# Searching among crystals of space group P3m1 for a crystal with a chosen elastic constant C11

Which of 13 crystals of space group P3m1 has an elastic constant C11 of 65.70 GPa, to within 2.00 GPa? The elastic constant C11 is calculated for one candidate after another with Stillinger-Weber in LAMMPS 22 Jul 2025. Listed here is mean nearest-neighbour distance for the candidates, as found in earlier calculations.

```
candidate,mean nearest-neighbour distance (Å)
Zn2CdTeSe2,2.529
ZnCd5Se3S3,2.507
Hg2TeSe,2.677
ZnCd2Hg3Te6,2.754
Zn2HgTeSe2,2.507
Zn3Cd2HgTe6,2.693
ZnCd3TeSe3,2.583
Zn5Hg3S8,2.371
Hg6Te3Se2S,2.652
Hg4TeSeS2,2.582
HgCdTe2,2.799
Cd2TeSe,2.668
Zn2TeSe,2.510
```

For crystals of space group P3m1, earlier results indicate that elastic constant C11 mostly falls where mean nearest-neighbour distance is larger. The search uses this to pick candidates.

The first candidate is ZnCd3TeSe3, with an elastic constant C11 of 92.04 GPa. Since the result is too high, Zn3Cd2HgTe6 is chosen next for its larger mean nearest-neighbour distance of 2.693 Å, and it gives 81.30 GPa. Since the result is above the target, ZnCd2Hg3Te6 is chosen next for its larger mean nearest-neighbour distance of 2.754 Å. Its result is 71.36 GPa. Joining the last two results by a straight line gives a mean nearest-neighbour distance of about 2.789 Å. HgCdTe2, with 2.799 Å, is nearest among those left and yields 66.61 GPa. That matches 65.70 GPa closely enough, so the search stops after four runs.